Among 16 crystals that contain indium, we look for a bulk modulus of 197.0 GPa, allowing 5.0 GPa. Candidates are calculated one after another with PBE in VASP. Earlier calculations give the formation energy of each candidate, listed below.

| candidate | formation energy (eV/atom) |
|---|---|
| InP (NiAs type) | 0.0689 |
| InAs (wurtzite) | −0.2334 |
| KInBr2 (P-3m1) | −1.2635 |
| Al2In4As3P3 (P3m1) | −0.3011 |
| GaInSb2 (P3m1) | −0.1085 |
| AlGaIn2N4 (P3m1) | −0.3174 |
| SrIn2As2 (P6_3/mmc) | −0.6152 |
| ScGaIn2O6 (P-6m2) | −2.1014 |
| In2CdO4 (spinel) | −1.4581 |
| Sc5InN6 (R32) | −1.4627 |
| ScIn3O6 (R3) | −2.0348 |
| In4SbP3 (P-43m) | −0.1632 |
| Sc2AlInN4 (Cmmm) | −1.0682 |
| In4BiSb3 (P-4m2) | −0.0814 |
| Al2GaInSe6 (R3) | −0.5995 |
| AlInCu (half-Heusler) | −0.0267 |

Earlier results for crystals that contain indium show that those with a higher formation energy mostly have a lower bulk modulus, which guides our choice among them.

AlGaIn2N4 comes first, and its bulk modulus is 144.8 GPa.

The value is too low, and Sc2AlInN4, having a lower formation energy of −1.0682 eV/atom, is therefore examined. It gives 193.5 GPa.

This crystal is the one we were looking for, and the search ends here after two runs.